The task is to find the biaxial strain in the (001) plane at which NaVS2 (C2/m) has a maximum atomic spin moment of 1.559 μB, to within 0.008 μB. The answer is sought through PBEsol calculations in Quantum ESPRESSO 7.5. The settings open to calculation are restricted to 0, +1.5, +3 and +4.5 %.

Starting at 0 %, one obtains 1.387 μB. The search began at the end of the range. That first value was too low. So the remaining settings all lie on one side. Next comes +3 %, which gives 1.502 μB. A linear estimate from the last two results places the target near +4.5 %. The closest setting that can be used is +4.5 %, which yields 1.554 μB. This falls within the tolerance of the target, so the search ends.